This search looks for the strain along [11-20] under uniaxial stress at which the density of Sn2TeS3 (R-3m) comes to 5.081 g/cm³, within 0.006 g/cm³, using PET-OMAD-S in UPET. The available runs cover -2, -1, 0, +1 and +2 % and no other settings.

Starting at -1 %, the calculation gives 5.110 g/cm³.
The current result is too high, and stretching a crystal usually lowers its density. The next run therefore uses +1 % and yields 5.053 g/cm³.
A linear estimate from the last two runs puts the target near 0.0 %. We run at 0 %, the closest available setting, and obtain 5.081 g/cm³.
That is within the tolerance, which ends the search after three runs.